Screening crystals that contain aluminium for a target effective hole mass

Which of 12 crystals that contain aluminium has an effective hole mass of 0.712 mₑ within 0.030 mₑ? Effective hole mass is calculated one candidate at a time with LDA in VASP. The band gap of the candidates, from earlier calculations:

| candidate | structure | band gap (eV) |
|---|---|---|
| La2ScAlO6 | P4/mmm | 2.816 |
| Al2SbAs | P3m1 | 0.443 |
| Al3In3SbAs2P3 | P31m | 0.465 |
| LaScAl2O6 | Imm2 | 3.675 |
| Al4AsP3 | Amm2 | 1.178 |
| ScAl2GaN4 | R-3m | 1.137 |
| AlGa2N3 | Immm | 1.356 |
| AlGaInN3 | P2_1 | 1.861 |
| Al5As4P | I-4 | 1.325 |
| LaYAl2O6 | R32 | 4.492 |
| AlPO4 | C222_1 | 5.498 |
| Al2SbP | P-4m2 | 0.526 |

Previous results for crystals that contain aluminium mostly pair a larger band gap with a larger effective hole mass, and candidates are chosen accordingly.

1. LaYAl2O6 first. Its effective hole mass comes out as 0.982 mₑ.
2. The value is above the target, so the next candidate has a smaller band gap. This is LaScAl2O6 (3.675 eV), which gives 1.078 mₑ.
3. The result for LaScAl2O6 runs against the rule of thumb, showing that more than band gap matters. The search continues. Being above the target, the result calls for a smaller band gap. The next candidate, La2ScAlO6 at 2.816 eV, gives 0.732 mₑ.

Match found after three runs: this crystal meets 0.712 mₑ within tolerance.